Here the biaxial strain in the (001) plane is varied until the calculated volume per atom of NiCuRu2 (Pmmm) lies within 0.02 Å³ of 12.85 Å³. All runs use PBE in SIESTA. Runs are possible only at the following settings: -1.5, 0, +1.5 and +3 %.

Starting at 0 %, the workflow obtains 12.71 Å³. The latest result is too low. The next setting is taken from the side indicated by the fact that stretching a crystal usually gives it more volume, so the search proceeds to +1.5 %, where the value is 12.85 Å³. This meets the target within the allowed tolerance, and the search ends with two runs in total.